# Searching crystals that contain caesium for a wanted effective electron mass

Here we have 13 crystals that contain caesium, and we look for one with an effective electron mass of 0.862 mₑ, within 0.020 mₑ. The effective electron mass is calculated for one candidate at a time with PBEsol in VASP.

Each candidate's band gap is known from earlier calculations, as shown in this table:

```
candidate            structure  band gap (eV)
Cs2LiInCl6               Fm-3m           2.87
CsInO2                P6_3/mmc           2.10
CsKGeF6                   P3m1           6.01
Cs4GePb3Br12             Im-3m           1.15
CsPbF3        cubic perovskite           2.60
Cs3Sn2PbBr9              P-3m1           0.58
CsCNO                     Pnma           4.49
Cs2H2SeSO8                  Pc           3.94
Cs2SnAs2                  Ibam           0.85
CsAgPb2Br6              P4/mmm           0.84
CsRbSnIBr5                Imm2           0.76
CsRb3Pb4Br12             Im-3m           1.43
Cs2Pb2I3Br3               Pmm2           1.36
```

We can use a trend seen in earlier results for crystals that contain caesium. Those with a larger band gap mostly have a larger effective electron mass, which tells us where to look.

We begin with CsAgPb2Br6, and the result is 0.520 mₑ. We are below the target, which points to a larger band gap. The next candidate is Cs2H2SeSO8, with a band gap of 3.94 eV, and it gives 0.874 mₑ. This is the one we were after, with the target of 0.862 mₑ met, and the search ends after two runs.